The question is which biaxial strain in the (001) plane gives Li2AlGaO4 (C2/m) a minimum direct gap of 4.52 eV, to within 0.01 eV. I answered it with PBE calculations in VASP. Runs are only available at -1, 0, +1 and +2 %.

A first run at +1 % gives 4.66 eV. Too high, but one run can't show which way to move. A second run at −1 %: 4.80 eV.

Wrong way. Going to the other side, +2 % gives 4.53 eV. So the answer is +2 %, giving 4.53 eV for a target of 4.52 eV, found in three runs.